We sought, among 14 crystals that contain magnesium, one with a minimum direct gap of 0.95 eV, within 0.10 eV. The minimum direct gap was calculated for one candidate at a time, using PBE in VASP. As a starting point, the following table gives the formation energy of each candidate from earlier calculations.

```
candidate    structure  formation energy (eV/atom)
MgCd3Te2S2        P3m1                       -0.68
MgZn5Cd2Te8       P3m1                       -0.49
BaSrMg4P4        P-3m1                       -0.97
MgCdO2          P4/mmm                       -1.73
CaMgSO            Pmmm                       -1.83
MgZnGa4O8        F-43m                       -1.95
Mg2Zn3Hg3S8       P3m1                       -0.67
LiMg6InO8       P4/mmm                       -2.43
MgSnTeSe          Ima2                       -0.56
Mg2SnSe3         P-3m1                       -0.93
Mg2Cd2TeSe3       Pmm2                       -0.86
MgCd2HgTe4          Cm                       -0.48
Mg4HfGeO8         P3m1                       -2.57
SrMgTeSe           R3m                       -1.40
```

Earlier results for crystals that contain magnesium show that those with a higher formation energy mostly have a smaller minimum direct gap, and this trend guided the choice of candidates.

Starting with BaSrMg4P4, we obtain a minimum direct gap of 1.65 eV.

With the value above the target, we turned to MgCd2HgTe4, whose formation energy is higher at -0.48 eV/atom, giving 0.58 eV.

Assuming a linear relation between the last two points, the target corresponds to a formation energy of roughly -0.65 eV/atom. Among the candidates left, Mg2Zn3Hg3S8 is closest at -0.67 eV/atom, and it yields 0.43 eV.

The result for Mg2Zn3Hg3S8 moved away from the target, contrary to the rule of thumb, so the formation energy is evidently not the only factor. The search continues. Next, Mg2SnSe3 was chosen for its lower formation energy of -0.93 eV/atom, since the previous value was too low. It yields 0.89 eV.

Since its value matches the target of 0.95 eV within the tolerance, this crystal is the one that was looked for.